Finding the biaxial strain in the (001) plane that gives Ti3MoSi4 (Pm) a chosen density

The biaxial strain in the (001) plane is varied until the density of Ti3MoSi4 (Pm), calculated with r2SCAN in VASP, lies within 0.01 g/cm³ of 5.15 g/cm³. The choice is limited to -4.5, -3, -1.5 and 0 %, since runs are possible only there.

At 0 %, the first run gives 5.03 g/cm³. The value so far is too low. Since stretching a crystal usually lowers its density, the next setting is -1.5 %, which gives 5.11 g/cm³.

The last step went the right way but not far enough, so the next run is at -3 %. It gives 5.18 g/cm³. No setting meets the target of 5.15 g/cm³. It lies between the results for -3 % and -1.5 %, and the closer of these is -3 % with 5.18 g/cm³. Linear interpolation places the target near -2.4 %.